**Biaxial strain in the (11-20) plane as a control on the mean nearest-neighbour distance of AlSb (wurtzite)**

Using PBEsol in Quantum ESPRESSO 7.5, we look for the biaxial strain in the (11-20) plane that brings the mean nearest-neighbour distance of AlSb (wurtzite) to 2.671 Å, within 0.003 Å. Here the calculation accepts only a few settings, namely -2.4, -1.2, 0, +1.2 and +2.4 %.

A first calculation at −2.4 % gives 2.627 Å. The value so far is too low. Since stretching a crystal usually moves its atoms apart, we move to 0 %, which gives 2.662 Å. That brings us closer without reaching the target. We go further, to +2.4 %, which gives 2.680 Å. If we draw a straight line through the last two results, it hits the target near +1.2 %. At +1.2 %, the nearest setting, we obtain 2.670 Å. The result matches 2.671 Å within the tolerance, which ends the search.

The following table gathers each of these runs in the sequence we performed them.

```json
[
  {"strain (%)": -2.4, "mean nearest-neighbour distance (Å)": 2.627},
  {"strain (%)": 0, "mean nearest-neighbour distance (Å)": 2.662},
  {"strain (%)": 2.4, "mean nearest-neighbour distance (Å)": 2.680},
  {"strain (%)": 1.2, "mean nearest-neighbour distance (Å)": 2.670}
]
```